**Searching crystals that contain tin for a target maximum zone-centre phonon frequency without LO shift**

Among 8 crystals that contain tin, we looked for a maximum zone-centre phonon frequency without LO shift of 496.63 cm⁻¹, within 20.00 cm⁻¹. The maximum zone-centre phonon frequency without LO shift was computed with SevenNet-l3i5 in SevenNet 0.13.0 for one candidate at a time. Earlier calculations provide the volume per atom for all candidates. The table lists them.

| candidate | structure | volume per atom (Å³) |
|---|---|---|
| La6ZnSnC2 | P4/mmm | 28.541 |
| Sr2NbSnO6 | C2/m | 13.857 |
| Hf2Sn3O10 | R-3m | 11.262 |
| Li2InSn | Heusler | 20.060 |
| CoRu2Sn | Heusler | 14.661 |
| Ni9Sn2Sb | I4/mmm | 12.962 |
| ZrHf2SnO8 | P-4m2 | 11.632 |
| Si3SnC4 | Amm2 | 11.822 |

Among crystals that contain tin, a larger volume per atom mostly goes with a lower maximum zone-centre phonon frequency without LO shift, according to earlier results. This trend guided the search.

1. We began with CoRu2Sn, which gives 211.82 cm⁻¹.
2. To raise the result, we chose Hf2Sn3O10, whose volume per atom is smaller (11.262 Å³). This gives 563.55 cm⁻¹.
3. The linear estimate for the volume per atom is 11.909 Å³. Among those left, Si3SnC4 is closest, at 11.822 Å³. Its value is 805.93 cm⁻¹.
4. For Si3SnC4, the value went the wrong way. The volume per atom alone does not decide the result. To lower the result, we chose Sr2NbSnO6, whose volume per atom is larger (13.857 Å³). This gives 499.35 cm⁻¹.

Its value matches 496.63 cm⁻¹ within the tolerance, so this crystal is the one we looked for.